## The band gap of crystals of three elements and the search for a match

Which of 14 crystals of three elements comes to a band gap of 2.87 eV, within 0.20 eV, is found by calculating the candidates one after another with r2SCANh in the unnamed code. These calculations start from structures that had already been relaxed, using PBEsol rather than the method applied here.

We already know the mean atomic mass of all candidates. The table lists it.

```
candidate,mean atomic mass (u)
ScInN2 (C2/m),47
MgCo3O4 (P3m1),33
In5Sb2P3 (I-4m2),91
MgZnO2 (P4/mmm),30
Zn3SnO4 (Cm),47
MgZnO2 (C2/c),30
YScO3 (R-3c),36
Sc4InN5 (C2/m),36
ScPdSb (half-Heusler),91
ScNiSb (half-Heusler),75
GeSn2N4 (P2_1/m),52
MgCd3O4 (P3m1),53
ScBiO3 (R-3c),60
LuAsO4 (I4_1/amd),52
```

Previous results for crystals of three elements point to a pattern. Those with a higher mean atomic mass tend to have a smaller band gap, and this pattern steers the search.

1. Starting with YScO3, we find a band gap of 5.33 eV.
2. The result is above the target. Turning to a crystal with a higher mean atomic mass, we pick ScBiO3 (60 u) and get 2.97 eV.

The target of 2.87 eV has now been reached closely enough, and this crystal ends the search after two runs.